Runs with mBJ in VASP are made on 16 crystals of four elements, one candidate at a time, to find one with an effective hole mass of 1.73 mₑ to within 0.06 mₑ. These runs used structures relaxed previously with PBEsol.

The minimum direct gap of each candidate is known from earlier calculations:

```
candidate           minimum direct gap (eV)
HfSnPb2O6 (I4/m)                      3.530
Ga4SbAs2P (P-42m)                     1.023
Mg2AlGa3O8 (R-3m)                     5.663
Al2GaSb2P (P3m1)                      0.799
TaAlGe2O6 (Fm-3m)                     2.894
HfZnSi2O7 (C2)                        6.507
Zn2HgTeSe2 (P3m1)                     1.121
Mg4ZnSnO6 (P2/m)                      1.606
AlGaInP3 (P3m1)                       2.004
Mg6Cd2Se3S5 (P3m1)                    2.654
SrCaTi2O6 (Amm2)                      3.352
Mg2GeSnN4 (Pc)                        3.138
Na2Zn2SeC (P4mm)                      1.755
Mg2Zn3CdS6 (P3m1)                     3.343
YSc2AlN4 (I4/mmm)                     1.315
Mg2ZnCdS4 (P4mm)                      2.773
```

For crystals of four elements, earlier data show a larger effective hole mass mostly accompanying a larger minimum direct gap. That trend informs which candidate comes next.

The calculation for Mg2GeSnN4, the first candidate, gives 0.71 mₑ. The value falls short, so we pick Mg2AlGa3O8, with a larger minimum direct gap of 5.663 eV. Result: 1.70 mₑ. This is the crystal we were looking for, so the search stops here.